The task is to find the pressure that gives PbS (rock salt) a linear thermal expansion coefficient at 300 K of 13.17 ×10⁻⁶/K within 0.30 ×10⁻⁶/K. Each run is a PBEsol calculation in Quantum ESPRESSO. We can run the calculations at 0, 1, 2 and 3 GPa and at no other setting.

I started at 0 GPa, which gives 18.46 ×10⁻⁶/K. The first result, taken at the outermost setting, exceeded the target. The search can only move one way from there, so 2 GPa followed, giving 14.40 ×10⁻⁶/K. A linear estimate from the last two points puts the target near 2.6 GPa. The closest setting that can be run is 3 GPa, and it gives 12.98 ×10⁻⁶/K. The value is acceptably close to 13.17 ×10⁻⁶/K, so no further runs are needed.

All runs mentioned so far are collected below in the order they were run.

| pressure (GPa) | linear thermal expansion at 300 K (×10⁻⁶/K) |
|---|---|
| 0 | 18.46 |
| 2 | 14.40 |
| 3 | 12.98 |